### Poisson's ratio of SiGe (zinc blende) tuned by share of Si replaced by Sn

The question was at which share of Si replaced by Sn the Poisson's ratio of SiGe (zinc blende) came to 0.2533, within 0.0020. This was answered by PBEsol calculations in the unnamed code. The runs were limited to 0, 25, 50, 75 and 100 %. No other settings were possible.

Started at 50 %. Result: 0.2377. Since the value was too low and one run gave no direction, the next run was placed at 100 %. Result: 0.2532. The result lay within the tolerance, so the search stopped there.